The aim was to find the pressure for which YC2 (I4/mmm) has a mean nearest-neighbour distance of 1.6568 Å, to a tolerance of 0.0010 Å. Calculations were carried out with r2SCAN in the unnamed code. Runs are available at 0, 3, 6 and 12 GPa and at no other settings.

An initial calculation at 0 GPa returned 1.6772 Å. The value obtained so far was too high. Since pressure usually brings the atoms closer together, the next run used 3 GPa, which gave 1.6715 Å.

The last two results, joined by a straight line, point to about 10.7 GPa. A calculation at the nearest available setting, 12 GPa, gave 1.6563 Å. With this value inside the tolerance, the search was concluded.

The runs set out above are listed again below, in the order in which they were completed.

| pressure (GPa) | mean nearest-neighbour distance (Å) |
|---|---|
| 0 | 1.6772 |
| 3 | 1.6715 |
| 12 | 1.6563 |